Calculations with PBE in VASP 6.6.1 are carried out at several values of the biaxial strain in the (0001) plane until the strain normal to the plane of ScGaO3 (R3c) lies within 0.2 % of 1.2 %. Runs can be performed only at -2, -1, +1 and +2 %.

A first run at -1 % gives 0.8 %.

The last value was too low, and a crystal that is stretched in a plane usually gets thinner across it. Accordingly, -2 % is tried next and yields 1.7 %. Between the adjacent settings -2 % and -1 % the result passes through the target of 1.2 %, but neither value is within the tolerance. The best available is -1 %, at 0.8 %. By linear interpolation the target would be reached at about -1.4 %.